At which pressure does the lattice parameter c of La2HfPbO6 (R-3) reach 14.175 Å, within 0.030 Å? We answer this with r2SCAN calculations in the unnamed plane-wave code. We can run the calculation at 0, 1.5, 3 and 6 GPa, but not at any other setting.

We start at 0 GPa and obtain 14.684 Å.

Setting 3 GPa is tried next and gives 14.416 Å. The choice follows from the last result being too high, since pressure usually shortens the lattice parameters.

The straight line through the last two results meets the target at roughly 5.7 GPa. Running at the nearest setting, 6 GPa, gives 14.172 Å.

This is within the tolerance, so the search stops here.